A volume per atom of 15.277 Å³, within 0.007 Å³, was sought for InCo2Sb (P2_1) by varying the strain along [001] under uniaxial stress. All runs were performed with PET-MAD-S 1.6 in UPET 0.3.1. Calculations can be performed only at the following settings: -1.5, -0.75, 0, +0.75 and +1.5 %.

The calculation at −1.5 %, the first of the series, gave 15.246 Å³. Because stretching a crystal usually gives it more volume, a value that is too low indicates on which side the next setting should lie. Accordingly, −0.75 % was tried, with a result of 15.277 Å³. With this, the target was reached to within the tolerance after two runs in total.